## Tuning the mean nearest-neighbour distance of AlAs (zinc blende) through the share of Al replaced by B

We vary the share of Al replaced by B for AlAs (zinc blende). The goal is a mean nearest-neighbour distance of 2.07 Å, within 0.02 Å. The calculations use PBEsol in VASP. The runs are limited to 0, 25, 50, 75 and 100 %.

The first run is at 50 %. It gives 2.22 Å. The value is too high. To find the direction, we try 75 %. This gives 2.16 Å. The step went in the right direction. It was not large enough. At 100 % we get 2.07 Å. This result matches 2.07 Å within the tolerance. So the search is complete.